Which biaxial strain in the (0001) plane brings the minimum direct gap of CdZnS2 (R3m) to 2.785 eV, within 0.006 eV? Calculations with mBJ, done in VASP 6.6.1, settle this. These calculations start from structures relaxed with another method, PBE. Runs are possible only at -3, -2, -1 and 0 %.

First run at 0 %. Result: 2.836 eV. The first run used a setting at one end of the range. Its value was too high. Only settings on one side remain. The next run uses -1 %. It gives 2.803 eV. A linear estimate from the last two runs gives about -1.5 %. The run is made at -2 %, the nearest setting. Result: 2.788 eV. This is close enough. The search stops.